The biaxial strain in the (001) plane at which BaAg2Se2 (I4/mmm) reaches a given strain normal to the plane

For BaAg2Se2 (I4/mmm), the question is which biaxial strain in the (001) plane brings the strain normal to the plane to 1.662 %, within 0.200 %. Runs with PBE in VASP settle it. Only a discrete set of settings can be examined here, namely -2, -1, +1 and +2 %.

At +1 %, the starting point, the result is -0.849 %. The value so far is too low. Since a crystal that is stretched in a plane usually gets thinner across it, the next setting lies on the side that corrects this, and it is -2 %. It gives 1.732 %. This lies within the tolerance of the target, so the search ends after two runs. Between the runs, interpolation puts the point where the value is exactly 1.662 % at about -1.92 %.